# Searching crystals of three elements for a crystal with a chosen minimum direct gap

Calculations with r2SCAN in GPAW 26.7.0, one candidate at a time, are used to find which of 11 crystals of three elements has a minimum direct gap of 0.848 eV, allowing 0.100 eV. The geometry of each crystal came from an earlier relaxation with PBEsol, a method other than the one used for the values here.

For every candidate, the mean atomic mass is known in advance and given in the following table.

```
candidate,structure,mean atomic mass (u)
Li2SnO3,Cmc2_1,30.10
CdPbTe2,Pmn2_1,143.70
TaAlO4,C2/c,45.32
Cd4HgTe5,Imm2,128.82
CdPbTe2,P3m1,143.70
Nb2PbO6,R3,54.33
Ag2Ge2O3,R-3m,58.43
GaIn2P3,Imm2,65.38
Ag2BrCl,Amm2,82.77
Li3AgF4,R-3m,25.59
MgTa2O6,P4_2/mnm,53.58
```

The choice is guided by a trend seen in earlier results for crystals of three elements: those with a higher mean atomic mass mostly have a smaller minimum direct gap.

The search starts with Ag2Ge2O3, which gives 1.173 eV. That is too high, so the next candidate should have a higher mean atomic mass: GaIn2P3, with 65.38 u. It gives 1.353 eV. The result for GaIn2P3 does not follow the rule of thumb and ends up further from the target. Clearly the mean atomic mass is not everything, and the search proceeds. Since the value is above the target, the search moves to a crystal with a higher mean atomic mass, namely Cd4HgTe5 (128.82 u), which gives 0.873 eV. With that, the target of 0.848 eV is met within the tolerance, and the search has found its crystal after three runs.